### Tuning the band gap of Hf3SiO8 (P2/m) by pressure

Question: at which pressure does the band gap of Hf3SiO8 (P2/m) come to 3.10 eV, within 0.01 eV? I answer it with PBEsol calculations in Quantum ESPRESSO 7.5. My choice is limited to 0, 4, 8 and 12 GPa.

I start at 12 GPa. It gives 3.19 eV. Since the first run sat at an extreme setting and gave too high a value, only one direction is left to search. The next run used 4 GPa. It gave 3.04 eV. A straight line through the last two runs reaches the target at about 7.2 GPa. The nearest setting available is 8 GPa, which gives 3.10 eV. Done. 8 GPa gives 3.10 eV, close enough to 3.10 eV.